## Which of the crystals that contain scandium has the wanted formation energy

Target formation energy: −1.070 eV/atom, within 0.050 eV/atom. Candidates: 12 crystals that contain scandium. Calculated one by one, PBEsol, Quantum ESPRESSO 7.5.

Known from earlier runs: the mean nearest-neighbour distance of each candidate. See the table.

```
candidate	structure	mean nearest-neighbour distance (Å)
Y2ScAlIn4N8	P3m1	2.11
ScAlO3	Imma	1.92
Sc4NiPd3Sb4	P-43m	2.66
ScPb3S4	Pm-3m	2.87
ScAlGa2N4	P-4m2	1.96
ScIn2Cu3O6	P-3m1	1.90
ScVAl2	Pmmm	2.69
Sc3In5N8	Cmm2	2.12
ScCuAs2	P4/nmm	2.60
LiScTaS4	P2/m	2.48
Sc2AlN3	P-3m1	2.15
ScBiN2	C2/m	2.26
```

Among crystals that contain scandium, earlier results link a larger mean nearest-neighbour distance to a higher formation energy in most cases. The choice follows this.

Started with Y2ScAlIn4N8. Got −0.751 eV/atom.

The value is too high. With a smaller mean nearest-neighbour distance of 1.96 Å, ScAlGa2N4 is next and gives −1.050 eV/atom.

This is the crystal we were looking for. The search ends.